Among 10 crystals of space group Imm2, we are looking for one whose band gap is 0.9 eV, to within 0.1 eV. Each candidate is calculated in turn with HSEsol in the unnamed plane-wave code. The atomic positions and cell shapes were relaxed in advance, using r2SCAN.

The mean atomic mass of the candidates is already available and is listed here.

| candidate | mean atomic mass (u) |
|---|---|
| In3SbP2 | 88.0 |
| Ga5Sb3As2 | 86.4 |
| Cu2GeTeS2 | 65.2 |
| TaPd3Rh5 | 112.8 |
| In3AsP2 | 80.2 |
| Pd3Rh5Mo | 103.3 |
| Y2Sc2Ga2InN7 | 44.3 |
| NaLiC2 | 13.5 |
| Mg2Zn2CdS5 | 45.2 |
| Pd3Rh5W | 113.1 |

We can use what earlier results tell us about crystals of space group Imm2. In these, the ones with a higher mean atomic mass mostly have a smaller band gap, and this steers the search. Our first calculation is for Y2Sc2Ga2InN7, with a result of 2.1 eV. The value lies above the target, so we turn to Cu2GeTeS2, whose mean atomic mass of 65.2 u is higher. It comes out at 1.0 eV. This crystal matches the target of 0.9 eV, so the search ends after two runs.